How the pressure sets the shortest interatomic distance of AgF (zinc blende)

Here we want to know what pressure brings the shortest interatomic distance of AgF (zinc blende) to 2.25 Å, within a tolerance of 0.02 Å. Each step is a calculation with PBE using the unnamed plane-wave code. You cannot pick any value you like here. Runs are possible at -2, 0, 4.2, 9, 18, 45 and 60 GPa, and at no other settings.

Our first try is at 0 GPa, and it gives 2.37 Å. So far the value is too high. Since pressure usually brings the atoms closer together, the next setting should lie on the side this points to, so we try 18 GPa. It gives 2.18 Å. Using a straight line through the two latest results, the estimate is about 11.4 GPa. The closest setting we can use is 9 GPa, and it yields 2.25 Å. We are now within the tolerance, which ends the search after three runs.